The aim was to find, among 12 point defects in crystals that contain nitrogen, a crystal with a substitution energy of 4.4 eV within 0.1 eV. Calculations used PBE in the unnamed code, one candidate after another.

We list below the change in volume per atom of each candidate. The values come from earlier calculations.

```json
[
  {"candidate": "Zn2GeSnN4", "crystal structure": "Pc", "defect": "Sb-doped, cell of 32 atoms", "change in volume (%)": 2.9},
  {"candidate": "ScAlGa2N4", "crystal structure": "P-42m", "defect": "Ge-doped, cell of 32 atoms", "change in volume (%)": 1.3},
  {"candidate": "Al2Ga2AsPN2", "crystal structure": "P2", "defect": "C-doped, cell of 32 atoms", "change in volume (%)": -3.3},
  {"candidate": "AlN", "crystal structure": "zinc blende", "defect": "S-doped, cell of 54 atoms", "change in volume (%)": 2.3},
  {"candidate": "Hf3TiC2N2", "crystal structure": "P4mm", "defect": "S-doped, cell of 32 atoms", "change in volume (%)": 2.9},
  {"candidate": "Ta5NbN3", "crystal structure": "Cm", "defect": "P-doped, cell of 27 atoms", "change in volume (%)": 3.7},
  {"candidate": "YGa2N3", "crystal structure": "P3m1", "defect": "Zn-doped, cell of 24 atoms", "change in volume (%)": 0.5},
  {"candidate": "Al3GaIn2N6", "crystal structure": "P3m1", "defect": "Ge-doped, cell of 36 atoms", "change in volume (%)": 4.7},
  {"candidate": "AlGa5N6", "crystal structure": "P3m1", "defect": "Pb-doped, cell of 48 atoms", "change in volume (%)": 2.6},
  {"candidate": "ScGa2N3", "crystal structure": "P6_3mc", "defect": "Si-doped, cell of 48 atoms", "change in volume (%)": 2.8},
  {"candidate": "YSc5In2N8", "crystal structure": "R3m", "defect": "Si-doped, cell of 48 atoms", "change in volume (%)": 4.4},
  {"candidate": "ZrNbN2", "crystal structure": "P-6m2", "defect": "O-doped, cell of 36 atoms", "change in volume (%)": 0.2}
]
```

We guided the choice by a trend seen in earlier results for point defects in crystals that contain nitrogen. Those with a larger change in volume per atom mostly show a higher substitution energy.

1. We began with Zn-doped YGa2N3, which gives 2.2 eV.
2. The value is too low. The next candidate, Sb-doped Zn2GeSnN4, has a larger change in volume per atom of 2.9 % and gives 2.4 eV.
3. The result falls short of the target. Ge-doped Al3GaIn2N6, with its larger change in volume per atom of 4.7 %, gives 4.4 eV.

This is the crystal that was sought.